To find the biaxial strain in the (001) plane that gives LaTaO4 (Cmc2_1) a volume per atom of 13.77 Å³ (within 0.03 Å³), I ran SIESTA with WC at several settings. Keep in mind that the settings are limited to 0, +1.2, +2.4 and +3.6 %.

The starting point was 0 %, which gave 13.44 Å³. The value so far is too low. We know that stretching a crystal usually gives it more volume. So I tried +1.2 % next. It gives 13.61 Å³. A linear estimate from the last two runs puts the target near +2.3 %. I used +2.4 %, the closest setting available. The result was 13.79 Å³. This lies within the tolerance of the target. The search took three runs.